Using PBEsol in VASP, I vary the strain along [0001] under uniaxial stress until the mean nearest-neighbour distance of Zn2SeS (P3m1) is 2.348 Å to within 0.001 Å. My runs have to be done at one of -2.25, -1.5, -0.75 and 0 %.

At 0 % the result is 2.352 Å. The current value is too high, and stretching a crystal usually moves its atoms apart. That points me to -1.5 %, which came out at 2.344 Å. Drawing a straight line through the last two points puts the target near -0.75 %. At -0.75 %, the nearest available, the result is 2.348 Å. That matches 2.348 Å within tolerance. Done.